For GeSnO4 (Cmmm), we vary the biaxial strain in the (001) plane until the band gap matches 2.58 eV to within 0.03 eV, calculated with G0W0@PBE in VASP. Before the calculations, each crystal structure was relaxed with PBEsol. Runs can be carried out only at -2, -1, 0, +1 and +2 %, with no intermediate settings.

We start at 0 % and obtain 2.64 eV. Too high, but a single point leaves the direction open, so a second run follows at -2 %. It yields 2.95 eV. That step was in the wrong direction. A run on the opposite side, at +2 %, yields 2.37 eV. From a straight line through the last two runs, the target lies near +0.6 %. Running at the nearest setting, +1 %, yields 2.50 eV. The target of 2.58 eV lies between the results for the neighbouring settings 0 % and +1 %, but neither is within the tolerance. The closest is 0 %, with 2.64 eV. Linear interpolation between the two places the target at about +0.4 %.